The pressure at which ZrHf2TiO8 (Pmm2) reaches a target volume per atom

At which pressure does the volume per atom of ZrHf2TiO8 (Pmm2) come to 10.99 Å³, within 0.02 Å³? We determine this with MACE-MPA-0 in MACE 0.3.16. Only the settings 0, 1.5, 3 and 4.5 GPa are open to calculation.

A first calculation at 0 GPa gives 11.23 Å³. So far the result is too high, and pressure lowers the volume per atom. The search therefore continues with 1.5 GPa and obtains 11.11 Å³.

The last two runs, joined by a straight line, point to about 3.0 GPa. At 3 GPa, the nearest available setting, the result is 11.00 Å³. With this value inside the tolerance, no further run is needed.

The runs described so far appear in the following table in the order of their completion.

```json
[
  {"pressure (GPa)": 0, "volume per atom (Å³)": 11.23},
  {"pressure (GPa)": 1.5, "volume per atom (Å³)": 11.11},
  {"pressure (GPa)": 3, "volume per atom (Å³)": 11.00}
]
```